Searching crystals that contain aluminium for a target density

Using PET-MAD-S 1.6 in UPET, we calculate the density of candidates from a set of 11 crystals that contain aluminium, one at a time, until one lies within 0.10 g/cm³ of 6.17 g/cm³.

We already know the mean atomic mass of all candidates. Here it is:

```
candidate     structure  mean atomic mass (u)
AlGaIn2As2P2         Pm                  67.3
Al2CuAg            Pmm2                  56.3
Al3Pd4Sn             R3                  78.2
Al3Cu            I4/mmm                  36.1
Al4GeSb2Se        I-42m                  62.9
AlGa5SbP5            Cm                  54.4
ScAlAg2         Heusler                  71.9
Al2CuAg            Imm2                  56.3
Ti4Al5Ag         P4/mmm                  43.4
CaLiAlF6           P312                  20.9
HfAl2          P6_3/mmc                  77.5
```

Within crystals that contain aluminium, earlier results link the two properties. Crystals with a higher mean atomic mass mostly have a higher density, and we pick the next candidate with this in mind.

For Ti4Al5Ag, the first crystal we try, the result is 4.48 g/cm³. We are below the target. The next crystal, Al2CuAg (Pmm2), has a higher mean atomic mass (56.3 u) and gives 6.24 g/cm³. Its value is close enough to 6.17 g/cm³, which makes it the crystal we wanted. The search took two runs.